Biaxial strain in the (0001) plane and the strain normal to the plane of Na2BiSbO6 (R3)

Calculations with PET-OMat-S in UPET 0.3.1 are used to find the biaxial strain in the (0001) plane at which Na2BiSbO6 (R3) attains a strain normal to the plane of 0.61 %, to within 0.05 %. Runs can be carried out at -1, -0.5, +0.5 and +1 %, and at no other setting.

Starting at -0.5 %, the calculation returns 0.28 %. The value obtained so far is too low. Since a crystal that is stretched in a plane usually gets thinner across it, the next run uses -1 %, which gives 0.58 %. This value lies within the tolerance of the target, so the search stops here.